In this exercise, the effective hole mass of 11 crystals of four elements is calculated one at a time with LDA in VASP 6.6.1 until one comes within 0.030 mₑ of 0.492 mₑ.

Known from earlier calculations, the band gap of each candidate is given in the following table.

| candidate | structure | band gap (eV) |
|---|---|---|
| Al2Ga3As2P3 | R3m | 1.140 |
| Mg6Te4SeS | P3 | 1.919 |
| AlGaAg2Te4 | I-4 | 0.659 |
| Cs2Zn3SN2 | P6/mmm | 0.580 |
| LaYTa2O8 | P2 | 3.860 |
| Ga4TeSe2S | P3m1 | 0.529 |
| Al2Cu2Se3S | C2 | 1.210 |
| CsHgSbS3 | Cmc2_1 | 1.166 |
| Al2InBAs4 | Pm | 0.508 |
| ZrSi4GeN8 | R3m | 1.341 |
| ZnPb2SeS2 | Cm | 0.542 |

For crystals of four elements, the band gap and the effective hole mass mostly rise together in earlier results, with a larger band gap going with a larger effective hole mass. The choice below follows this. The first candidate is Ga4TeSe2S, with an effective hole mass of 0.263 mₑ. The result is too low, so the search moves to a larger band gap. For Al2Ga3As2P3, with 1.140 eV, the value is 0.216 mₑ. Contrary to the rule of thumb, the result for Al2Ga3As2P3 lies further from the target, which shows that band gap is not all that matters. We carry on. Since the result is too low, we pick a crystal with a larger band gap, namely Mg6Te4SeS (1.919 eV), and get 0.472 mₑ. The result for Mg6Te4SeS is 0.472 mₑ, which meets the target. That makes three runs in all.